Which biaxial strain in the (0001) plane gives ScGa2InO6 (R3) a volume per atom of 10.43 Å³, within 0.01 Å³? We answer this with LDA calculations in VASP 6.6.1. Runs are available at -1.5, -1, -0.5 and 0 % and at no other setting, so the answer must be one of these.

We begin at 0 %, which gives 10.54 Å³. The value so far is too high. Since stretching a crystal usually gives it more volume, we move to -0.5 %, which gives 10.48 Å³.

A straight line through the last two runs reaches the target at about -0.92 %. The nearest available setting is -1 %, which gives 10.43 Å³. This hits the target. The answer is -1 %, with 10.43 Å³.